Calculations with rSCAN in VASP are used to find the biaxial strain in the (11-20) plane at which the band gap of VInC2 (R3m) comes to 0.44 eV, to within 0.01 eV. All calculations used structures that had previously been relaxed with PBEsol. Calculations are available only at 0, +1.5, +3 and +4.5 %.

Initially, a run is made at +3 %. It returns 0.53 eV. The value lies above the target, but with only one point the direction in which to proceed is undetermined. A run at +4.5 % gives 0.44 eV. This is within the tolerance of the target, and the search ends here.